How to search crystals that contain oxygen for a target density

Among 12 crystals that contain oxygen, we look for one whose density comes to 2.8 g/cm³, allowing 0.1 g/cm³ either way. We calculate the density with PBE+U in VASP 6.6.1, one crystal at a time.

The following table gives the mean atomic mass of each candidate. These values are known before the search begins.

| candidate | structure | mean atomic mass (u) |
|---|---|---|
| ZnSnO2 | P-4m2 | 54.0 |
| ZrO2 | P4_2/nmc | 41.1 |
| Ag4SO | P-43m | 79.9 |
| Zr2TiSi3O12 | P2 | 28.1 |
| CrGaO3 | R3c | 33.9 |
| BaSrTiSnO6 | F-43m | 48.8 |
| Si2GeO6 | C222 | 25.0 |
| CaCuSeO | Pmmm | 49.6 |
| ScCrO3 | R3c | 29.0 |
| VO2 | P4_2/mnm | 27.6 |
| PbZrO3 | cubic perovskite | 69.3 |
| CaTi2PbO6 | Amm2 | 43.9 |

Among crystals that contain oxygen, a higher mean atomic mass mostly goes together with a higher density, as earlier results show. This gives us a useful hint for choosing the next candidate.

We start with PbZrO3, whose density comes out as 7.8 g/cm³.

Since the value exceeds the target, the next candidate should have a lower mean atomic mass. The calculation for Si2GeO6, whose mean atomic mass is 25.0 u, gives 2.8 g/cm³.

That is within the tolerance, which means we have found the crystal we wanted.